The aim is to find the biaxial strain in the (0001) plane at which SiC (R3m) has a mean nearest-neighbour distance of 1.8741 Å, within 0.0008 Å. Each run is a Vashishta calculation in LAMMPS. Runs are possible at -1.5, -1, -0.5 and 0 % only.

The first run, at 0 %, gives 1.8846 Å.
The search moves to -0.5 %, because the value is too high and stretching a crystal usually moves its atoms apart. At -0.5 % the result is 1.8796 Å.
From the last two runs, a linear estimate gives roughly -1.05 %. The closest setting that can be used is -1 %. It yields 1.8740 Å.
At -1 %, the result is 1.8740 Å, which meets the target of 1.8741 Å. This took three runs.